For 14 crystals of space group P2_1/c, the formation energy is calculated with PBEsol in CP2K, candidate by candidate, until one reaches -3.6896 eV/atom within 0.1000 eV/atom.

Earlier calculations give the volume per atom of each candidate, listed below.

```
candidate  volume per atom (Å³)
CaMgTe4                   32.46
BaMgTe4                   36.08
WO3                       13.42
CaBiO3                    14.81
ZrHfO4                    12.55
HfO2                      11.18
CsSb                      47.11
BaBiO3                    17.10
ZrO2                      11.68
TiGeO4                    10.11
YTaO4                     12.89
KSb                       38.41
Ca2GeO4                   14.34
WSe3                      22.77
```

Earlier results for crystals of space group P2_1/c show that those with a larger volume per atom mostly have a higher formation energy. The search uses this to choose the next candidate. For CsSb, the first candidate, the result is -0.4525 eV/atom. The result lies above the target. Next is BaBiO3, whose volume per atom of 17.10 Å³ is smaller, and the calculation gives -1.8608 eV/atom. Too high. The next candidate, HfO2, has a smaller volume per atom of 11.18 Å³ and gives -3.7382 eV/atom. The value meets the target -3.6896 eV/atom within the tolerance, so this crystal is the result of the search.